# Which strain along [11-20] under uniaxial stress gives the minimum direct gap we want for InSe (P6_3/mmc)

The question for this entry: at which strain along [11-20] under uniaxial stress does the minimum direct gap of InSe (P6_3/mmc) reach 1.603 eV, within 0.007 eV? We answer it with TASK calculations in VASP 6.6.1. The crystal structures were relaxed beforehand with r2SCAN+D3(BJ), not with the method used for these values. Calculations can be done at -1, -0.5, 0, +0.5 and +1 %, and at no other setting.

Our first setting is +0.5 %. It gives 1.493 eV. Too low, but one point says nothing about the direction. A second run at +1 % gives 1.464 eV.

From the last two runs, a straight line predicts the target at roughly −1.40 %. The nearest setting on offer is −1 %. It yields 1.598 eV. This is within the tolerance, and the search is complete after three runs.